The question was at which strain along [110] under uniaxial stress the density of SrWO4 (I4_1/a) comes to 6.270 g/cm³, within 0.008 g/cm³. I answered it by calculations with HSE06 in VASP. Runs are possible only at the following settings: -3, -1.5, 0, +1.5 and +3 %.

I began at 0 %, which gave 6.231 g/cm³. With the result too low, I relied on the fact that stretching a crystal usually lowers its density. That points towards -1.5 %, which gave 6.270 g/cm³. As this is within the tolerance, no further runs were needed. The search took two runs in total.